Aim of these runs: find the strain along [100] under uniaxial stress at which the mean nearest-neighbour distance of ZrHfCo4Si4 (C2/m) comes to 2.360 Å within 0.001 Å. Method: SevenNet-0, program: SevenNet 0.13.0. The settings available to me are -3, -2, -1 and 0 %, and no others.

Run 1, at -3 %, gives 2.356 Å. The last result is too low, and stretching a crystal usually moves its atoms apart. I therefore chose -2 % as the next setting. Result: 2.360 Å. This is close enough to 2.360 Å, and the search ends.